Among 12 crystals that contain aluminium, I looked for one with a maximum zone-centre phonon frequency without LO shift of 291 cm⁻¹, give or take 10 cm⁻¹. Each candidate was calculated separately with PBEsol in the unnamed code. For each candidate, the volume per atom is already available from earlier calculations:

```
candidate,volume per atom (Å³)
VAl2Mo5 (P-4m2),14.64
Ta2Al5Ag (P4/mmm),16.13
Al2CuAsTe2 (I-4m2),25.44
V3Al (Pm-3n),13.42
EuAl2GaAs (P3m1),21.58
Al3CoNiPt (P4mm),12.43
TiAlN2 (P4/mmm),8.92
Y2ScAlN4 (R3m),12.01
AlNi2Mo (Heusler),12.46
GaAlN2 (P4/mmm),8.87
TiTaVAl5 (P4/mmm),15.33
Sc2AlGaN4 (Cm),10.09
```

Earlier results for crystals that contain aluminium show that a larger volume per atom mostly goes with a lower maximum zone-centre phonon frequency without LO shift, so that's a useful guide for picking the next candidate.

First up: Ta2Al5Ag, with a maximum zone-centre phonon frequency without LO shift of 321 cm⁻¹.

Too high. Moving to a larger volume per atom, the next candidate is EuAl2GaAs (21.58 Å³), which gives 293 cm⁻¹.

This one meets the target of 291 cm⁻¹, so the search ends here after two runs.